**Matching a required density of states near the Fermi level within crystals of space group P3m1**

The search covers 8 crystals of space group P3m1, and ends when a candidate with a density of states near the Fermi level of 0.21 states/eV per atom, within 0.01 states/eV per atom, is found. Each PW91 calculation is done in GPAW. The crystal structures were relaxed beforehand with LDA.

For each candidate, the mean atomic mass is known in advance:

| candidate | mean atomic mass (u) |
|---|---|
| Si3Pb3C2 | 91 |
| Ti2GeSnC2 | 52 |
| GeSnPb2C2 | 105 |
| Ta2GeSnC2 | 96 |
| Si2GeSnC2 | 45 |
| Hf2GeSnC2 | 95 |
| Si3Ge3C2 | 41 |
| GaInAsN | 68 |

Candidates are picked using a trend seen in earlier results for crystals of space group P3m1, where a higher mean atomic mass mostly goes with a higher density of states near the Fermi level.

The first candidate is Ta2GeSnC2, with a density of states near the Fermi level of 0.54 states/eV per atom. The value is above the target. The next candidate has a lower mean atomic mass: Si3Ge3C2, at 41 u, which gives 0.21 states/eV per atom. The search is complete after two runs, as this is the crystal sought.